Thickness of a film with (100) faces required for a target mean nearest-neighbour distance in Nb2C (Pnma)

The question considered is which thickness of a film with (100) faces brings the mean nearest-neighbour distance of Nb2C (Pnma) to 2.1395 Å, with a tolerance of 0.0020 Å. It is answered by PET-OMAD-S calculations in UPET. Calculations are available only at the following settings: 5.4, 10.9, 16.3 and 21.7 Å.

The first run, at 21.7 Å, gives 2.1543 Å.

A value that is too high at the outermost setting leaves only one direction open. This was the outcome of the first run, and the search continued with 10.9 Å, which gave 2.1397 Å.

The search therefore ends, having required two runs in total.